### The volume per atom of TiSi2C3 (I-4m2) as a function of biaxial strain in the (001) plane

At what biaxial strain in the (001) plane would the volume per atom of TiSi2C3 (I-4m2) reach 11.10 Å³, within 0.03 Å³? Calculations with PBE in CP2K were used to find out. Only a fixed set of settings was available for the simulations: -2, -1, 0, +1 and +2 %.

The search began at 0 %, which gave 11.40 Å³.

With the current value too high, the search drew on a basic fact: stretching a crystal usually gives it more volume. Following it, the next run was made at -2 % and gave 11.12 Å³. That was close enough to 11.10 Å³, and the search ended after two runs.